The question was at which isotropic strain the width of the top valence band of SiC (zinc blende) would reach 4.90 eV, within 0.04 eV, and we answered it with PBEsol calculations in the unnamed plane-wave code. Only the settings -2.5, -2, -0.5, 0, +2 and +3 % are admissible for the calculations.

We opened with a run at 0 %. It returned 4.75 eV. The value was below the target, but a single point did not show the direction, so we tried +3 % next and got 4.41 eV. The linear estimate from the last two runs put the target at about −1.32 %, so we went to −2 %, the nearest available setting. That gave 4.99 eV. Joining the last two results with a straight line pointed to about −1.22 % for the target. The run at −0.5 %, the nearest available setting, gave 4.80 eV. We had bracketed 4.90 eV between the neighbouring settings −2 % and −0.5 %, but both results missed it by more than the tolerance. −2 % was the closer, with 4.99 eV. If we drew a straight line between the two, it met the target at around −1.29 %.